We ask which of 9 crystals that contain tantalum has a density of states near the Fermi level of 0.23 states/eV per atom, within 0.03 states/eV per atom. The density of states near the Fermi level is calculated with PBEsol in VASP 6.6.1, one candidate at a time. For each candidate, the table below lists the mean nearest-neighbour distance obtained in earlier calculations.

| candidate | mean nearest-neighbour distance (Å) |
|---|---|
| TiTa6 (R-3) | 2.8203 |
| TaSe4 (P4/mcc) | 2.5702 |
| Ta2WMo2 (I4mm) | 2.7342 |
| TiTaPtRu (Pmmm) | 2.7180 |
| Ta4VN5 (P-6m2) | 2.1781 |
| TaNbCrC3 (Imm2) | 2.1425 |
| Hf3Ta3C2N (P3) | 2.1887 |
| TaNbMo2 (Cmm2) | 2.7029 |
| TaWMoP3 (P-6) | 2.4583 |

Within crystals that contain tantalum, earlier results link a larger mean nearest-neighbour distance to a higher density of states near the Fermi level in most cases, which offers a guide for the search.

Starting with Ta2WMo2, we obtain a density of states near the Fermi level of 0.50 states/eV per atom.

Being above the target, this result leads us to TaSe4, which has a smaller mean nearest-neighbour distance of 2.5702 Å. The calculation returns 0.25 states/eV per atom.

The search thus ends with this crystal, which matches the target of 0.23 states/eV per atom within the tolerance. In total it took two runs.